### Single layers selected by ionisation energy

Among 11 single layers, one with an ionisation energy of 5.31 eV within 0.07 eV is sought. Candidates are calculated one after another using HSE06@PBE in GPAW 26.7.0. The geometries used here come from an earlier relaxation with PBEsol. Earlier calculations give the band gap of each candidate, as listed in the following table.

| candidate | band gap (eV) |
|---|---|
| GeSnS4 | 1.748 |
| BiPS3 | 1.448 |
| HfSn3Se3S5 | 1.153 |
| PbTe | 1.519 |
| ZrHf2SeS5 | 1.796 |
| SrBiSe2F | 0.982 |
| ZnHgI4 | 1.890 |
| SrBiTe2F | 0.928 |
| MgCl2 | 7.494 |
| TaHgSeS2 | 2.423 |
| BN | 5.639 |

The choice of candidates rests on a trend seen in earlier results for single layers, where a larger band gap mostly comes with a higher ionisation energy.

For the first candidate, GeSnS4, the calculation gives 7.03 eV.

As the result exceeds the target, the next candidate has a smaller band gap. This is SrBiTe2F, at 0.928 eV, which gives 5.32 eV.

This crystal thus meets the target of 5.31 eV within the tolerance and ends the search after two runs.